Which biaxial strain in the (100) plane gives SnS (Pnma) a band gap of 0.227 eV, within 0.100 eV? We find out by calculation with LDA in PySCF. The atomic positions and cells had already been relaxed with PBEsol. Runs are available only at -3, 0, +1.5 and +3 %.

The first run, at +3 %, gives 0.833 eV.

The first run used an extreme setting. Its value is too high. Only settings on one side remain. The next run uses +1.5 %. It gives 0.785 eV.

The last step went the right way but not far enough. So the next run is at 0 %, further on. It gives 0.593 eV.

Fitting a straight line to the last two runs gives about −2.9 %. So the next run is at −3 %. It gives 0.000 eV.

The target of 0.227 eV is bracketed by −3 % and 0 %. There is no setting between these two. Neither result is within the tolerance. We report −3 % as closest, with 0.000 eV. A straight line between the two results hits the target at roughly −1.9 %.